At which share of Zn replaced by Ag does the density of states near the Fermi level of LaZn (CsCl type) reach 1.001 states/eV per atom? We allow a tolerance of 0.007 states/eV per atom and find the answer with PBEsol calculations in VASP. Only the following settings are open to us for calculations: 0, 33.3, 66.7 and 100 %. Any answer must come from one of these.

To start, we run the calculation at 100 %. It gives 1.085 states/eV per atom.

With 66.7 %, the next run gives 1.030 states/eV per atom. We chose this setting because the first run, made at one end of the range, gave a value that was too high, which leaves only the settings on one side.

That step helped, but the target is still ahead. We continue in the same direction to 33.3 %, which gives 1.001 states/eV per atom.

We have reached 1.001 states/eV per atom within the tolerance, and the search ends here.